**Matching a wanted band gap among crystals that contain bismuth**

Which of 9 crystals that contain bismuth has a band gap of 2.223 eV, give or take 0.040 eV? To answer this, we calculate the band gap of one candidate after another, using HSE06 in VASP 6.6.1. All calculations start from structures that were relaxed with PBE+D3(BJ) in a previous step. The following table shows the known mean atomic mass of all candidates.

| candidate | structure | mean atomic mass (u) |
|---|---|---|
| AuBiSe2 | P3m1 | 141 |
| Bi4TeSe4O | Cm | 130 |
| Bi4TeS5 | C2/m | 112 |
| Bi2Sb2Te5Se | Pm | 138 |
| Bi3Sb4AsTe6Se6 | Pm | 121 |
| GaBi2SbTe6 | Cm | 138 |
| BiSbS2I2 | Pmc2_1 | 108 |
| ScBi2SbTe6 | Cm | 135 |
| CuBiSbCl | P3m1 | 107 |

Earlier results for crystals that contain bismuth show that those with a higher mean atomic mass mostly have a smaller band gap, and we use this to guide the choice of candidates.

The calculation for AuBiSe2, our first candidate, yields 0.000 eV. That falls short of the target, so we move to BiSbS2I2, which has a lower mean atomic mass of 108 u. The calculation gives 2.197 eV. That makes this crystal the one sought, and no further candidates need to be checked.